Target: a mean nearest-neighbour distance of 2.52 Å, within 0.02 Å, among 10 crystals that contain palladium. Method: HSE06 in the unnamed plane-wave code, one candidate per run. The following table lists the candidates with their mean atomic mass, which is known beforehand.

| candidate | structure | mean atomic mass (u) |
|---|---|---|
| PdIrGe2 | Pmc2_1 | 111.0 |
| In2Pd | antifluorite | 112.0 |
| Au3Pd | I4/mmm | 174.3 |
| Ag3Pd | I4/mmm | 107.5 |
| NiPd3Si8 | Pm-3m | 50.2 |
| Cu3Pd | I4/mmm | 74.3 |
| CdPd | CsCl type | 109.4 |
| Cu2Pd | I4/mmm | 77.8 |
| NiPdSi2 | Pmc2_1 | 55.3 |
| Al4CoPd4 | Cm | 65.8 |

Among crystals that contain palladium, a higher mean atomic mass has mostly gone together with a larger mean nearest-neighbour distance in earlier results. The search uses this as a guide.

1. We start with CdPd. Its mean nearest-neighbour distance comes out as 2.82 Å.
2. Since the value is too high, the next crystal should have a lower mean atomic mass. The choice is NiPdSi2, at 55.3 u, and it yields 2.32 Å.
3. Assuming a linear relation through the last two results, the target corresponds to a mean atomic mass of about 76.9 u. The remaining candidate closest to this is Cu2Pd, with a mean atomic mass of 77.8 u, and it yields 2.53 Å.

This crystal is the one that was looked for, so the search ends here.